Searching crystals of four elements for a target minimum direct gap

Which of 9 crystals of four elements has a minimum direct gap of 4.23 eV, within 0.09 eV? To find out, I calculated the minimum direct gap with r2SCAN+rVV10 in VASP for one candidate after another.

Each candidate's formation energy is known from earlier calculations and is given in the following table.

| candidate | formation energy (eV/atom) |
|---|---|
| AlGaAg2S4 (I-4) | -0.808 |
| K2TaNbO6 (C2) | -2.807 |
| Pb4Bi2Te2S5 (R-3m) | -0.580 |
| YSc4GaN6 (Cm) | -1.835 |
| LaMgNO (P4/mmm) | -2.010 |
| YScInN3 (Imm2) | -1.430 |
| GeBi2Sb2S7 (P3m1) | -0.354 |
| Ag2PbBiI (P3m1) | -0.070 |
| Ba2ZrTiO6 (P4mm) | -3.627 |

I chose candidates using a trend from earlier results for crystals of four elements. Within this group, a higher formation energy is mostly accompanied by a smaller minimum direct gap. First I calculated Pb4Bi2Te2S5 and got 0.65 eV. Too low. I picked K2TaNbO6 next, with a lower formation energy of -2.807 eV/atom, and obtained 4.29 eV. This crystal is the one I was looking for, so the search ends here.